## Finding the share of La replaced by Y that gives La3TaO7 (Cmcm) its wanted lattice parameter b

At which share of La replaced by Y does the lattice parameter b of La3TaO7 (Cmcm) reach 7.49 Å, within 0.01 Å? Calculations with r2SCAN in VASP answer this. The available runs use 0, 16.7, 66.7, 83.3 and 100 %, and nothing lies in between.

We start at 83.3 % and obtain 7.39 Å. Too low, and with only one run we cannot yet choose a direction. At 100 %, the second run yields 7.31 Å. A linear estimate gives about 62 %. Since 66.7 % is the nearest available setting, we run it and get 7.45 Å. We continue in the same direction to 16.7 %, since the last step did not go far enough. The result is 7.52 Å. Between 16.7 % and 66.7 %, which sit next to each other among the settings, the result crosses 7.49 Å. Neither value lies within the tolerance, so the search ends without a match. 16.7 % gives the nearest result, 7.52 Å. Interpolating linearly, the target falls at about 38 %.

The following table collects all the runs from this section in the order of calculation.

| share replaced (%) | b (Å) |
|---|---|
| 83.3 | 7.39 |
| 100 | 7.31 |
| 66.7 | 7.45 |
| 16.7 | 7.52 |